At which share of Sr replaced by Ca does the lattice parameter a of BaSrO2 (P-6m2) reach 3.5422 Å, within 0.0080 Å? Calculations with rigid-ion Morse in LAMMPS 22 Jul 2025 answer this. We can run at 0, 33.3, 66.7 and 100 % and at no other setting.

The run at 0 % comes first and gives 3.6436 Å. With the first run at an extreme setting and its value too high, the search can only continue to one side. 66.7 % gives 3.5369 Å. The result is within tolerance, which ends the search after two runs.